# Locating the biaxial strain in the (001) plane that yields a desired volume per atom for BaCu2S2 (I4/mmm)

Using Quantum ESPRESSO 7.5 with PBEsol, we search for the biaxial strain in the (001) plane that brings the volume per atom of BaCu2S2 (I4/mmm) to 17.93 Å³ within 0.06 Å³. Only the settings -3, -1.5, 0, +1.5 and +3 % are admissible for the calculations.

At 0 %, the initial calculation yields 18.27 Å³. The value obtained so far is too high. It is known that stretching a crystal usually gives it more volume, so the search moves to −3 % and obtains 17.68 Å³. Linear estimation from the two latest runs gives about −1.7 %. The nearest available setting is −1.5 %, which returns 17.96 Å³. This value falls inside the tolerance, which concludes the search.

All runs described above are listed below in the order performed.

```
strain (%)  volume per atom (Å³)
0                          18.27
−3                         17.68
−1.5                       17.96
```